The aim is to find, among 10 crystals of space group Pnnm, a crystal with an entropy at 298 K of 33 J/(K·mol of atoms), accepted within 1 J/(K·mol of atoms). Each candidate is calculated separately with PBEsol, using Quantum ESPRESSO. Before the search begins, the volume per atom of each candidate is taken from earlier calculations and listed in the table that follows.

```
candidate  volume per atom (Å³)
CaI2                     39.757
FeP2                     12.281
RuP2                     14.273
CdCl2                    24.407
RuSe2                    17.921
FeTe2                    20.630
RuTe2                    22.755
OsP2                     14.545
OsAs2                    16.894
CuS2                     15.741
```

Previous results for crystals of space group Pnnm point to a common trend, in which candidates with a larger volume per atom mostly have a higher entropy at 298 K. This trend is used to pick the next candidate. The search begins with OsP2, which gives 20 J/(K·mol of atoms). To bring the value up, the next candidate should have a larger volume per atom. The choice is CdCl2, at 24.407 Å³, which gives 40 J/(K·mol of atoms). By a straight line through the two latest results, the target lies near a volume per atom of 20.955 Å³. So next is FeTe2, at 20.630 Å³: 31 J/(K·mol of atoms). From the last two points, a straight line predicts a volume per atom of roughly 21.469 Å³. The nearest remaining crystal is RuTe2, with 22.755 Å³. It yields 32 J/(K·mol of atoms). That meets the target of 33 J/(K·mol of atoms) within the tolerance, and the search stops after four runs.